The aim is to find the share of B replaced by Ga that brings the heat capacity at 300 K of BP (zinc blende) to 15.1 J/(K·mol of atoms), within a tolerance of 0.3 J/(K·mol of atoms). The calculations are carried out with PET-OMAD-S in UPET. Only the settings 0, 25, 50, 75 and 100 % were available for the calculations.

A first calculation was made at 75 %. It gave 20.8 J/(K·mol of atoms).

As the value is too high and the direction is not yet known, a second point was calculated at 25 %. The result was 17.4 J/(K·mol of atoms).

The last step went in the right direction but not far enough. The next run, at 0 %, gave 15.1 J/(K·mol of atoms).

The target is thus met within the tolerance, and the search concludes.

The runs described above are listed below in the order in which they were carried out.

```
share replaced (%)  isobaric heat capacity at 300 K (J/(K·mol of atoms))
75                                                                  20.8
25                                                                  17.4
0                                                                   15.1
```